# On the choice of biaxial strain in the (110) plane for a given density of states near the Fermi level of CoPt3 (Cu3Au type)

At what biaxial strain in the (110) plane does CoPt3 (Cu3Au type) attain a density of states near the Fermi level of 1.427 states/eV per atom, to within 0.004 states/eV per atom? Calculations with AM05 in VASP 6.6.1 are used to answer this. Within this study, a crystal can be evaluated at -1, 0, +1 and +2 % only.

The initial setting is 0 %. This gives 1.363 states/eV per atom.

The value is too low. Since one run alone does not indicate the direction, a further calculation is performed at +2 %. It yields 1.427 states/eV per atom. With this result inside the tolerance, the search is complete after two runs.